At which strain along [001] under uniaxial stress does the density of InWO3 (cubic perovskite) come to 9.22 g/cm³, within 0.01 g/cm³? PBEsol calculations in the unnamed plane-wave code were used to find out. No runs could be made outside the settings -1.5, -0.75, 0, +0.75 and +1.5 %.

The starting point was +1.5 %. The result was 9.19 g/cm³. Because stretching a crystal usually lowers its density, and because the value so far was too low, the search continued with +0.75 %. This run gave 9.22 g/cm³. The result met the target of 9.22 g/cm³ within the tolerance, so no further runs were made.